# Finding the strain along [001] under uniaxial stress at which Si2N2O (Cmc2_1) reaches a target minimum direct gap

At which strain along [001] under uniaxial stress does the minimum direct gap of Si2N2O (Cmc2_1) come to 5.05 eV, within 0.01 eV? This was determined from PBEsol calculations in GPAW. Within this study, runs can be made at -1, 0, +1 and +2 % and at no other setting.

We started at 0 %, which gives 5.12 eV. The value exceeds the target, and with a single run the direction is unknown. At +2 %, a second calculation gives 4.98 eV. A straight line through the last two runs reaches the target at about +1.0 %. The nearest available setting, +1 %, gives 5.05 eV. Since this result is within the tolerance, no further runs were needed. In total, the search took three runs.